### Tuning the transverse speed of sound of AlAs (zinc blende) by share of As replaced by Sb

The task in this entry is to find the share of As replaced by Sb at which the transverse speed of sound of AlAs (zinc blende) comes to 3.261 km/s, with a tolerance of 0.030 km/s. I use PBEsol in VASP. Calculations can be done at 0, 25, 50, 75 and 100 % and at no other settings.

I start at 25 % and obtain 3.051 km/s. This lies too low, but from one point I cannot tell which way the setting should move. A second run at 0 % gives 3.267 km/s. The result falls inside the tolerance, and I stop the search at this point. The runs, interpolated, place the exact value 3.261 km/s near 0.7 %.